## Locating the pressure at which AlGa3P4 (Amm2) attains a target minimum direct gap

For AlGa3P4 (Amm2), we seek the pressure that yields a minimum direct gap of 2.06 eV to within 0.01 eV, by means of G0W0@PBEsol calculations in VASP. All structures had been optimised with PBEsol before the present calculations. No settings other than 0, 1.5, 3, 4.5 and 6 GPa were included in the calculations.

Starting at 0 GPa, we obtain 2.13 eV. The starting setting lay at the end of the available range and produced a value that was too high. Only settings on one side are thus admissible, and 3 GPa, tested next, gives 2.08 eV. From a linear estimate through the last two points, the target should lie at roughly 4.2 GPa. At 4.5 GPa, the closest available setting, we obtain 2.06 eV. This value meets the target within the tolerance, and no further calculations are required.

The table below collects every run reported here, in the sequence in which it was performed.

| pressure (GPa) | minimum direct gap (eV) |
|---|---|
| 0 | 2.13 |
| 3 | 2.08 |
| 4.5 | 2.06 |